# Setting the density of WN2 (P-6m2) by adjustment of the strain along [1-100] under uniaxial stress

To find the strain along [1-100] under uniaxial stress that brings the density of WN2 (P-6m2) to 12.503 g/cm³ within 0.010 g/cm³, a series of PBEsol calculations was run in Quantum ESPRESSO. Calculations are, however, available only at -1, 0, +1 and +2 %, so the answer must be drawn from these settings alone.

At 0 %, the calculation yields 12.425 g/cm³. Because stretching a crystal usually lowers its density, a value that is too low indicates which side of the range to explore. The next run, at −1 %, yields 12.498 g/cm³. This falls within the tolerance, and the search concludes after two runs.